This search aims to find which of 11 crystals of four elements reaches an effective hole mass of 0.59 mₑ, to within 0.09 mₑ. The calculations use GLLB-SC in GPAW, one crystal after another. All values refer to crystal structures that were relaxed beforehand with PBEsol. Previous calculations supply the starting point here, namely the band gap of each candidate:

| candidate | band gap (eV) |
|---|---|
| KAlSiO4 (P6_3) | 8.6 |
| LiZnPO4 (I-4) | 7.4 |
| GaIn4AsP4 (Cm) | 1.2 |
| YScGaN3 (P3m1) | 2.3 |
| Zn2Cd2SeS3 (Cm) | 2.3 |
| LiNbZnO4 (P4_122) | 5.2 |
| Si2As3PO14 (P1) | 5.1 |
| Cs2YAgCl6 (Fm-3m) | 6.5 |
| ZrGePb2N4 (Cm) | 3.2 |
| ZrSnPb2O6 (P4mm) | 4.5 |
| Al2InBN4 (P-42m) | 3.4 |

Past results for crystals of four elements suggest that a larger band gap mostly comes with a larger effective hole mass. The search leans on that tendency when picking candidates. The search starts with ZrSnPb2O6, which gives 0.76 mₑ. Being too high, the result points towards a smaller band gap, so Al2InBN4 is tried next. Its band gap is 3.4 eV, and it yields 0.57 mₑ. That falls inside the tolerance, so this is the crystal the search set out to find.